A series of PBE+D3(BJ) calculations in the unnamed plane-wave code was undertaken to establish the share of S replaced by Se at which the lattice parameter a of Sb4Te3S3 (Cm) lies within 0.003 Å of 4.149 Å. Only the settings 0, 33.3, 66.7, 83.3 and 100 % are open to calculation in the present work.

The initial run was made at 0 % and produced 4.079 Å. The starting setting was the most extreme one available. Its value fell short of the target. Settings on the far side do not exist, so the search moved the other way. With 66.7 %, the value is 4.124 Å. The direction of the last step was correct, but its size was not sufficient. Proceeding further to 83.3 % gave 4.134 Å. The last step went in the right direction but not far enough, so the next run was made further on, at 100 %. It gave 4.148 Å. This lies within the tolerance of the target, and the search is concluded after four runs.

The following table records each of these runs in the sequence in which it was performed.

```
share replaced (%),a (Å)
0,4.079
66.7,4.124
83.3,4.134
100,4.148
```